We sought the share of Si replaced by Ge at which the lattice parameter a of SiO2 (Fd-3m) reaches 7.72 Å, within 0.03 Å, using MACE-MPA-0 calculations in MACE. No setting other than 0, 25, 50, 75 and 100 % is accessible to the calculations.

A first calculation at 100 % yielded 8.00 Å. Starting at the limit of the range, the first run gave too high a value. The remaining settings all lie on one side of it. Of these, 75 % comes next. Its run gives 7.86 Å. A straight line through the last two runs reaches the target at about 50 %. The nearest available setting is 50 %, which gave 7.72 Å. This lies within the tolerance of the target value. No further runs are needed.